The goal was to identify which of 16 crystals of space group P-6m2 has a formation energy of -0.861 eV/atom to within 0.050 eV/atom. For this purpose, the formation energy was calculated with PBEsol in the unnamed plane-wave code, one candidate after another.

Earlier calculations provide the mean nearest-neighbour distance for each candidate, and these values are collected in the following table.

| candidate | mean nearest-neighbour distance (Å) |
|---|---|
| LaAlGa | 2.779 |
| RuMoGe | 2.551 |
| Eu6InCd | 3.430 |
| Cu2TeSe | 2.587 |
| Ti12TlSnPb2 | 2.880 |
| AlInSn4As2 | 2.869 |
| Fe7Ru | 2.401 |
| Pb6TeSe5 | 3.003 |
| Al2GaInO6 | 1.974 |
| TiW2N3 | 2.145 |
| HfGaN2F | 1.967 |
| ZrHfFe4 | 2.570 |
| IrRu3 | 2.630 |
| ZrHf5 | 3.096 |
| CaMg14Ta | 3.056 |
| Ni2SbAs | 2.455 |

For crystals of space group P-6m2, a larger mean nearest-neighbour distance has mostly been found alongside a higher formation energy in earlier results, which informed the order in which candidates were examined. The search started with Pb6TeSe5, whose formation energy comes out as -0.391 eV/atom. This is above the target, so we turned to a crystal with a smaller mean nearest-neighbour distance, namely IrRu3 (2.630 Å), which gives -0.033 eV/atom. Against the rule of thumb, IrRu3 yields a value further from the target, so the mean nearest-neighbour distance alone cannot account for the trend. We continued with the candidates still left. As the value lies above the target, the search continued with Al2GaInO6, which has a smaller mean nearest-neighbour distance of 1.974 Å and gives -2.075 eV/atom. A straight line through the last two results puts the target at a mean nearest-neighbour distance of about 2.364 Å. Of those left, Fe7Ru comes nearest (2.401 Å), and it gives 0.002 eV/atom. A straight line through the last two results puts the target at a mean nearest-neighbour distance of about 2.224 Å. Of the candidates left, TiW2N3 comes nearest, with 2.145 Å. It gives -0.888 eV/atom. With agreement within the tolerance, this crystal is the one sought, found after five runs.